## Candidates among crystals of space group Pm-3m for a specified longitudinal speed of sound

Question: which of 11 crystals of space group Pm-3m reaches a longitudinal speed of sound of 6.651 km/s, within 0.200 km/s? I compute candidates one by one using PBEsol in the unnamed plane-wave code. Earlier calculations supply the following volumes per atom for the candidates.

```
candidate  volume per atom (Å³)
CdPb3Te4                  31.85
Ti3CdN                    14.14
ThSc3As4                  22.18
Zr4C3N                    12.49
Ba3GaO                    30.59
Sc3HfN4                   11.14
Y3CuN                     20.58
Cd8Cu3Pt                  19.90
Hf3TaC4                   11.84
Zr4CN3                    12.02
Ca3VO4                    12.39
```

Within crystals of space group Pm-3m, earlier results link a larger volume per atom to a lower longitudinal speed of sound in most cases. I let this steer the search.

The search begins with Sc3HfN4, with a longitudinal speed of sound of 8.359 km/s. The result is above the target. Next is Cd8Cu3Pt, whose volume per atom is larger at 19.90 Å³. It gives 3.164 km/s. Fitting a straight line to the last two results gives a volume per atom of about 14.02 Å³. The nearest candidate left is Ti3CdN, at 14.14 Å³, which gives 6.745 km/s. This crystal meets the target, which ends the search after three runs.